The task is to find, among 9 crystals that contain boron, a crystal with a minimum optical phonon frequency of 126 cm⁻¹, within 20 cm⁻¹. Candidates are calculated one at a time with PBE in VASP. The volume per atom of each candidate is known from earlier calculations and is listed below.

```
candidate,structure,volume per atom (Å³)
B3SbP2,P3m1,13.9
AlBN2,P-4m2,8.2
YAlB2N4,Pm,10.6
AlB3SbP3,Amm2,15.2
AlBO3,R-3c,8.1
BN,wurtzite,6.0
LiBS2,R3m,15.3
ScBO3,Pmmn,10.8
BaBIF4,F-43m,19.9
```

Earlier results for crystals that contain boron show that a larger volume per atom mostly comes with a lower minimum optical phonon frequency. This trend guides the choice of candidates.

The first candidate is BN, with a calculated minimum optical phonon frequency of 472 cm⁻¹.

Since the value exceeds the target, a crystal with a larger volume per atom is chosen next. This is LiBS2, at 15.3 Å³, which gives 128 cm⁻¹.

The search ends here, since this crystal meets the target within the tolerance.